The question here is at which strain along [010] under uniaxial stress the volume per atom of LiYAgP2 (Pmmm) reaches 16.803 Å³, within 0.010 Å³. I answered it with PBEsol calculations in VASP 6.6.1. I should say that runs are possible at -2, -1, 0, +1 and +2 % and at nothing in between.

The first run was at 0 %, with a result of 16.660 Å³.

The value so far is too low. Since stretching a crystal usually gives it more volume, the next setting belongs on the side that corrects this, so I tried +1 %, which gives 16.726 Å³.

Drawing a straight line through the last two results puts the target at roughly +2.2 %. The closest setting I could use was +2 %, and it gave 16.798 Å³.

This result is close enough to 16.803 Å³, so no further runs are needed. The search took three runs in total.